### Volume per atom of TiHClO (Pmm2) and the biaxial strain in the (001) plane required for a given value

At what biaxial strain in the (001) plane does the volume per atom of TiHClO (Pmm2) reach 12.23 Å³, within 0.02 Å³? Calculations with PBEsol in GPAW 26.7.0 are used to answer this. Calculations are available at the following settings only: -1.6, -0.8, 0, +0.8 and +1.6 %.

A first run at -0.8 % gives 11.91 Å³.
The value so far is too low. Since stretching a crystal usually gives it more volume, the next setting is 0 %, which gives 12.05 Å³.
A linear estimate from the last two results places the target near +1.03 %. The closest setting that can be used is +0.8 %, which yields 12.18 Å³.
Further along in the same direction, at +1.6 %, the result is 12.30 Å³.
The search ends without a setting within the tolerance. Neighbouring settings +0.8 % and +1.6 % give results on either side of 12.23 Å³. Of these, +0.8 % is closer, with 12.18 Å³. Interpolating linearly places the target at about +1.13 %.